For SiGe (zinc blende), the biaxial strain in the (001) plane giving a mean nearest-neighbour distance of 2.3793 Å, to within 0.0010 Å, was sought through a series of calculations with LDA in CP2K 2026.2. Calculations could be carried out only at -1, -0.5, 0, +0.5 and +1 %.

Starting at 0 %, the calculation returned 2.3735 Å. +1 % was tried next and gave 2.3836 Å. It had been chosen because the value was too low and because stretching a crystal usually moves its atoms apart. A straight line through the last two runs reached the target at about +0.57 %. The nearest available setting, +0.5 %, gave 2.3786 Å. The target of 2.3793 Å was thereby met within the tolerance, and the search ended after three runs.